# Selecting from crystals of two elements by density

Among 10 crystals of two elements, the search is for one with a density of 3.6 g/cm³ within 0.2 g/cm³, using LDA+U calculations in the unnamed code, one candidate at a time.

Known in advance, the mean atomic mass of the candidates is shown below.

```
candidate   structure  mean atomic mass (u)
Al4O5            Cmcm                    21
YGa3       Cu3Au type                    75
TiS2         P4_2/mnm                    37
LaGa3      Cu3Au type                    87
NiO              R-3m                    37
Cu2O            Pn-3m                    48
CdO         rock salt                    64
Li2O            Pn-3m                    10
Ag2O            Pn-3m                    77
MgO         rock salt                    20
```

In earlier results for crystals of two elements, the density is mostly higher where the mean atomic mass is higher. This is used to choose the next candidate. A first calculation, for NiO, yields a density of 7.1 g/cm³. Since the result is above the target, the next candidate has a lower mean atomic mass. The choice is Li2O (10 u), which gives 1.5 g/cm³. Linear estimation from the last two results suggests a mean atomic mass of about 20 u. With 20 u, MgO is the nearest candidate left. It yields 3.7 g/cm³. With 3.7 g/cm³, MgO meets the target of 3.6 g/cm³, after three runs.